The volume per atom of Si7Ge8Sn (P-4m2) depends on the pressure. Target: 20.75 Å³, tolerance 0.07 Å³. Each run is a PBEsol calculation in GPAW. Runs are possible at 0, 2, 4 and 6 GPa only.

Start at 0 GPa. Result: 22.22 Å³. The value so far is too high. Since pressure lowers the volume per atom, the next setting is 4 GPa. It gives 21.22 Å³. A linear estimate puts the target near 5.9 GPa. The run at 6 GPa, the nearest available, gives 20.80 Å³. This falls within the tolerance, and the search is done.